## A target minimum direct gap among crystals of three elements

Using GPAW at the PBE level, we looked for a crystal among 11 crystals of three elements whose minimum direct gap is 1.2 eV, within 0.2 eV, one calculation at a time.

For each candidate, the formation energy from earlier calculations is as follows:

```
candidate	formation energy (eV/atom)
K4I3Cl (Pm-3m)	-1.68
CsRbAu2 (P4/mmm)	-0.31
LaAuO2 (R-3m)	-2.17
MgSiO3 (Ibam)	-2.72
Al6P5N (C222)	-0.65
Al2InN3 (Cm)	-0.79
CeTeO (half-Heusler)	-1.21
Si6GeSn (P-42m)	0.08
Zn2As2O7 (C2/m)	-1.23
ScHO2 (Pnma)	-2.61
ScGaS3 (R3c)	-1.18
```

Earlier results for crystals of three elements suggest that the minimum direct gap is mostly smaller where the formation energy is higher, and the search uses this as a guide.

For MgSiO3, the first candidate, the minimum direct gap is 4.8 eV. Too high. A higher formation energy should help, so Al6P5N (−0.65 eV/atom) comes next, giving 1.2 eV. This crystal matches the target of 1.2 eV, and the search stops.